# Finding a crystal with a target formation energy among crystals of space group Fd-3m

This search targets a formation energy of -0.46 eV/atom (within 0.07 eV/atom) among 10 crystals of space group Fd-3m. I calculate candidates one by one with PBE in GPAW.

From earlier calculations, I have the following values of volume per atom for the candidates.

| candidate | volume per atom (Å³) |
|---|---|
| In3Te4 | 35.26 |
| Co3S4 | 14.40 |
| Ga3Te4 | 29.62 |
| GeSnTe2 | 29.78 |
| Al3Te4 | 28.61 |
| LiGa | 15.56 |
| Ta2Zn2O7 | 12.38 |
| CsMo2O6 | 15.58 |
| CsW2S6 | 27.89 |
| KFe2S6 | 20.91 |

In earlier results for crystals of space group Fd-3m, candidates with a larger volume per atom mostly showed a higher formation energy. I choose the next candidate accordingly. I begin with Ta2Zn2O7 and find a formation energy of -2.13 eV/atom. Too low. A crystal with a larger volume per atom comes next, namely GeSnTe2 at 29.78 Å³, which gives -0.17 eV/atom. A linear estimate from the last two points gives a volume per atom of about 27.21 Å³. I therefore calculate CsW2S6, with 27.89 Å³ the closest remaining, and get -0.46 eV/atom. I therefore take this crystal as the one I was looking for, since its result meets the target within the tolerance. In total I made three runs.